## Locating, among crystals of space group P3m1, a crystal of given density

The question here is which of 11 crystals of space group P3m1 has a density of 6.1 g/cm³, to within 0.3 g/cm³. I calculated the density of the candidates one after another with optB86b-vdW, using VASP.

The following table lists the mean atomic mass, already known for every candidate.

| candidate | mean atomic mass (u) |
|---|---|
| AlRu | 64.0 |
| BeCdSeS | 58.1 |
| W2Se3S | 106.1 |
| AlGa3P4 | 45.0 |
| ZnPbSe2 | 107.6 |
| TaWMoAs3 | 114.3 |
| SiGe3 | 61.5 |
| Nb3GeSnC3 | 63.3 |
| TaWMoP3 | 92.3 |
| TaWMoN3 | 83.8 |
| AlBSbP | 47.6 |

Among crystals of space group P3m1, a higher mean atomic mass has in earlier calculations mostly gone together with a higher density, and I relied on this to choose the next candidate.

The search opened with BeCdSeS, which yielded 4.6 g/cm³. The value falls short of the target. I therefore chose a candidate with a higher mean atomic mass, namely AlRu (64.0 u), and obtained 7.4 g/cm³. A straight line through the last two results puts the target at a mean atomic mass of about 61.3 u. Of the remaining candidates, SiGe3 comes closest, at 61.5 u, and it gave 4.5 g/cm³. That is too low. Moving to a higher mean atomic mass, I calculated Nb3GeSnC3, whose mean atomic mass is 63.3 u, and found 6.1 g/cm³. This crystal is therefore the one I was looking for.